## Finding the strain along [111] under uniaxial stress at which AcH2 (fluorite) reaches a wanted maximum zone-centre phonon frequency without LO shift

We look for the strain along [111] under uniaxial stress at which AcH2 (fluorite) has a maximum zone-centre phonon frequency without LO shift of 959 cm⁻¹ (to within 1 cm⁻¹), using r2SCAN in the unnamed code. Runs can be performed at -2.25, -1.5, -0.75 and 0 %, but not at any intermediate setting.

The first calculation, at 0 %, yields 941 cm⁻¹.

Starting from an extreme setting, the first result came out too low. This leaves the settings on one side only, and the next run, with −1.5 %, yields 959 cm⁻¹.

This lies within the tolerance, which completes the search.